At which pressure does the mean nearest-neighbour distance of GeSn2 (P-3m1) come to 2.58 Å? We accept results within 0.01 Å. The calculations use PET-OMAD-S in UPET 0.3.1. The runs are limited to 0, 1.5, 3 and 4.5 GPa.

We start at 1.5 GPa. The result is 2.63 Å. It is known that pressure usually brings the atoms closer together. The current value is too high, so the next setting was 3 GPa. This run gave 2.61 Å.

From the last two runs, a straight line puts the target near 5.2 GPa. We use 4.5 GPa, which is nearest. This gives 2.59 Å. This is within the tolerance of the target, so the search ends.